### Selection of a crystal by ionisation energy from films with (110) faces

The question is which of 8 films with (110) faces has an ionisation energy of 5.439 eV, within 0.060 eV. The ionisation energy is calculated with PBE+D3(BJ) in GPAW, one candidate at a time. The underlying structures are those obtained from an earlier relaxation with LDA.

Earlier calculations give the band gap for each candidate, as shown below.

| candidate | crystal structure | film | band gap (eV) |
|---|---|---|---|
| BeSe(110) | zinc blende | 5.4 Å | 3.681 |
| GaSb(110) | zinc blende | 12.8 Å | 0.483 |
| MgO(110) | – | 8 Å, Mg at the surface | 2.837 |
| Si2N2O(110) | Cmc2_1 | 18.7 Å | 3.790 |
| Mg3Cd2O5(110) | – | 8 Å, Cd at the surface | 0.919 |
| SiO2(110) | rutile | 14.7 Å | 3.832 |
| SiS2(110) | I-42d | 17.1 Å | 2.370 |
| ZnSnP2(110) | I-42d | 7.9 Å | 0.652 |

The choice was guided by earlier results for films with (110) faces, in which a larger band gap usually accompanied a higher ionisation energy.

The search begins with BeSe(110), which gives 5.921 eV. Too high a value calls for a smaller band gap, so MgO(110), with 2.837 eV, follows and gives 5.439 eV. Its result meets the target of 5.439 eV within the tolerance, which identifies it as the crystal sought.